### Computational screening of crystals that contain tantalum by density of states near the Fermi level

We seek, among 14 crystals that contain tantalum, a crystal whose density of states near the Fermi level equals 0.721 states/eV per atom to within 0.020 states/eV per atom. Each candidate is computed in turn with LDA in SIESTA 5.4.2. The structures used here come from relaxations with r2SCAN. The table below lists the known mean atomic mass of every candidate.

| candidate | mean atomic mass (u) |
|---|---|
| TaWSiC (R3m) | 101.22 |
| Ta2WMoP4 (Pmm2) | 95.70 |
| TiTa2Mo3 (P4/mmm) | 116.27 |
| Ti3TaSi4 (Pmm2) | 54.61 |
| TaPdSi (P-62m) | 105.15 |
| Ta2WMoN4 (Pmm2) | 87.21 |
| TiTaAl5W (P4/mmm) | 68.45 |
| TaAlCo2 (Heusler) | 81.45 |
| Ta3W2 (Fmmm) | 182.11 |
| TiTa3C2 (P3m1) | 102.46 |
| ZrTaInC (P-6m2) | 99.75 |
| HfTa2Si6 (C222) | 78.77 |
| TaMo3CN (Cm) | 82.47 |
| Ta2P3 (P-6m2) | 90.96 |

Within crystals that contain tantalum, previous results link a higher mean atomic mass mostly to a higher density of states near the Fermi level. The next candidate is chosen with this in mind.

First in line is TiTa2Mo3, with a density of states near the Fermi level of 1.109 states/eV per atom. A lower mean atomic mass is needed, and TiTaAl5W (68.45 u) is calculated next, returning 0.553 states/eV per atom. A straight line through the last two results puts the target at a mean atomic mass of about 82.90 u. Closest among those left is TaMo3CN (82.47 u), which gives 0.567 states/eV per atom. Since the value is too low, TaWSiC is tried next, having a higher mean atomic mass of 101.22 u. It yields 0.731 states/eV per atom. This identifies the crystal sought, which concludes the search.